Calculations with PET-OMat-S in UPET are used to track down the biaxial strain in the (11-20) plane at which the density of Li2TaNbO6 (R3) comes to 6.015 g/cm³, allowing a margin of 0.009 g/cm³. Runs are available at -2.25, -1.5, -0.75 and 0 % and at no other settings.

The search begins at 0 %, where the result is 5.827 g/cm³.

So far the result is too low. Physics offers a guide here: stretching a crystal usually lowers its density. Following that hint, the next run uses -1.5 % and yields 5.949 g/cm³.

On a linear estimate, the target lies at about -2.31 %. The nearest setting that can be used is -2.25 %, and it gives 6.011 g/cm³.

The result sits close enough to the target to count as a hit, and the search finishes after three runs.

For reference, all of these runs are collected here in the sequence in which they were made.

| strain (%) | density (g/cm³) |
|---|---|
| 0 | 5.827 |
| -1.5 | 5.949 |
| -2.25 | 6.011 |